Tuning the density of SnSb2Te2Se2 (R-3m) by biaxial strain in the (0001) plane

Objective: find the biaxial strain in the (0001) plane at which the density of SnSb2Te2Se2 (R-3m) reaches 6.683 g/cm³ within 0.007 g/cm³. Each run is an LDA calculation in CP2K. Runs are available only at the following settings: -1.6, -0.8, 0, +0.8 and +1.6 %.

Starting at 0 %, the result is 6.719 g/cm³. Because stretching a crystal usually lowers its density, and the value obtained so far is too high, the search moves to +1.6 %. This run gives 6.649 g/cm³. The last two results, joined by a straight line, put the target near +0.82 %. The run is made at +0.8 %, the closest available setting, and gives 6.684 g/cm³. This meets the target within the tolerance, which concludes the search.